## Search among magnesium vacancies for a target defect formation energy

Which of 13 magnesium vacancies has a defect formation energy of 4.958 eV, within 0.300 eV? I calculated the defect formation energy with PBE in the unnamed plane-wave code, one candidate at a time. The table below lists the outward shift of the neighbours of each candidate, taken from earlier calculations.

| candidate | crystal structure | defect | mean outward shift of neighbours (Å) |
|---|---|---|---|
| MgCdSe2 | P3m1 | Mg vacancy, cell of 35 atoms | 0.0 |
| Mg2SiSnN4 | I-4 | Mg vacancy (site 2 of 2), cell of 39 atoms | 0.2 |
| YMgBiSb | P4/nmm | Mg vacancy, cell of 31 atoms | -0.1 |
| Sr3Mg3N4 | P2/m | Mg vacancy (10-fold site), cell of 29 atoms | 0.3 |
| Mg2ZnHgO4 | Amm2 | Mg vacancy, cell of 31 atoms | 0.3 |
| MgCdSeS | P3m1 | Mg vacancy, cell of 35 atoms | 0.0 |
| La4Mg3Zn | Im-3m | Mg vacancy, cell of 31 atoms | -0.1 |
| Mg2Sn2As3 | R3m | Mg vacancy (3-fold site), cell of 27 atoms | 0.0 |
| MgCuO3 | R-3 | Mg vacancy, cell of 39 atoms | 0.1 |
| CaMgHf2P4 | P4/mmm | Mg vacancy, cell of 31 atoms | 0.0 |
| MgZn3O4 | Cm | Mg vacancy (site 1 of 2), cell of 31 atoms | 0.2 |
| MgZn2Te3 | Pmm2 | Mg vacancy, cell of 23 atoms | -0.2 |
| MgTi2GeO6 | R3 | Mg vacancy, cell of 39 atoms | 0.1 |

For magnesium vacancies, earlier results indicate that a larger outward shift of the neighbours mostly goes with a higher defect formation energy, and I chose the candidates with this in mind.

My first calculation was for the Mg vacancy in MgZn3O4. The result is 7.846 eV.

The result lies above the target, so the next candidate was the Mg vacancy in MgCdSe2, with a smaller outward shift of the neighbours of 0.0 Å. Its result is 4.874 eV.

I therefore take this crystal as the answer to the search, after two runs in total.